The longitudinal speed of sound across crystals that contain niobium: locating a target value

Which of 11 crystals that contain niobium has a longitudinal speed of sound of 5.61 km/s (tolerance 0.09 km/s)? Candidates are evaluated sequentially with PBEsol in VASP 6.6.1. Prior values of mean atomic mass for every candidate are given in the table below.

\begin{tabular}{lrr}
\hline
candidate & structure & mean atomic mass (u) \\
\hline
Nb2Co2SiGe & P-4m2 & 67 \\
NbRu3 & Cu3Au type & 99 \\
NbGe2 & I4/mmm & 79 \\
TiNbN & P3m1 & 52 \\
Li2TaNbO6 & Pmm2 & 38 \\
Nb4Co4SiGe3 & P-43m & 71 \\
NbMoSi4 & Cmmm & 50 \\
Nb2Ru & I4/mmm & 96 \\
NbNi4 & I4/m & 66 \\
Nb2CN & P4/mmm & 53 \\
TiNbAl6 & C2/m & 38 \\
\hline
\end{tabular}

Candidates are ordered using a trend found earlier for crystals that contain niobium, in which a higher mean atomic mass mostly goes with a lower longitudinal speed of sound.

1. Initial candidate: NbGe2, with 6.25 km/s.
2. Since the result is too high, the next candidate has a higher mean atomic mass. Nb2Ru, with 96 u, gives 5.66 km/s.

The target of 5.61 km/s is met by Nb2Ru, with 5.66 km/s, after two runs in total.